For ZnGeO3 (R3c), the strain along [11-20] under uniaxial stress is varied until the minimum direct gap comes to 2.05 eV within 0.01 eV, with each run calculated by PBEsol+U in VASP. Before these calculations, all structures were relaxed with r2SCAN. We can run the calculations at -2, -1, 0, +1 and +2 %, and at no other settings.

At 0 %, the first result is 2.10 eV.

As the value is above the target and the direction is not yet known, a run at -2 % follows. The result is 2.13 eV.

Wrong direction. Turning to the other side, +1 % gives 2.05 eV.

That is close enough to 2.05 eV, and the search stops after three runs.